There are 12 crystals that contain niobium to choose from. We want one whose effective electron mass is 0.59 mₑ, to within 0.02 mₑ. The effective electron mass is calculated for each candidate in turn, with the unnamed plane-wave code at the HSE06 level. The table below shows the band gap for each candidate. These values come from earlier calculations.

```
candidate             band gap (eV)
TaNbGa2O8 (P2)                 4.90
TaNbIn2O8 (P2)                 5.03
RbNbO3 (R3m)                   4.24
BaSrCa2Nb2O9 (P-3m1)           4.64
Sc2TaNbO8 (P2)                 5.37
Rb2KTaNb2O9 (P3m1)             4.02
SrNb6O16 (Amm2)                3.22
RbK2Nb3O9 (P3m1)               4.02
Rb2KNb3O9 (P3m1)               4.13
Rb2KTa2NbO9 (P3m1)             3.95
Ba2SrCaNb2O9 (P-3m1)           4.50
SrCa3Nb2O9 (P-3m1)             4.49
```

We pick candidates using earlier results for crystals that contain niobium. In that group, band gaps and effective electron masses mostly rise together.

The first candidate is Sc2TaNbO8. Its effective electron mass comes out as 1.99 mₑ. Above target. The next choice is SrNb6O16, with a smaller band gap of 3.22 eV. Its result is 0.60 mₑ. The result is close enough to the target. So this crystal is the one we wanted.